To identify a crystal with a density of 5.24 g/cm³ (tolerance 0.08 g/cm³) among 13 crystals that contain oxygen, PBEsol calculations were run in VASP for one candidate at a time.

The following table gives the mean atomic mass of each candidate, which was available beforehand.

| candidate | structure | mean atomic mass (u) |
|---|---|---|
| CdCuO2 | P3m1 | 52.0 |
| Sr2FeSnO6 | Fm-3m | 44.6 |
| CuSnO3 | Pca2_1 | 46.1 |
| Li3VO4 | Pnma | 17.0 |
| In2Au2Te3O3 | C2 | 105.4 |
| NdFePO | P4/nmm | 61.8 |
| CaZrTiPbO6 | P4mm | 48.2 |
| Ba3CaRu2O9 | P-3m1 | 53.2 |
| Zn2Al2CdO6 | R3m | 35.7 |
| La2SnPbO6 | R-3 | 70.0 |
| TaPO5 | P4/nmm | 41.7 |
| AlGaCu2O4 | P-3m1 | 36.0 |
| La3AlO6 | P3m1 | 54.0 |

For crystals that contain oxygen, previous results indicated that a higher mean atomic mass was mostly accompanied by a higher density. This trend was used to choose the next candidate.

The search began with CaZrTiPbO6, which gave 6.15 g/cm³.

As the last result was too high, the search moved to a lower mean atomic mass and took Zn2Al2CdO6 (35.7 u), giving 5.34 g/cm³.

The result was too high, so a crystal with a lower mean atomic mass was chosen next: Li3VO4, with a mean atomic mass of 17.0 u. It gave 2.62 g/cm³.

The search ended without a match. From the results obtained and the rule that guided the search, the mean atomic mass of the wanted crystal was expected to lie between 17.0 u and 35.7 u, but none of the untried candidates fell in that range. The closest result was that of Zn2Al2CdO6, at 5.34 g/cm³.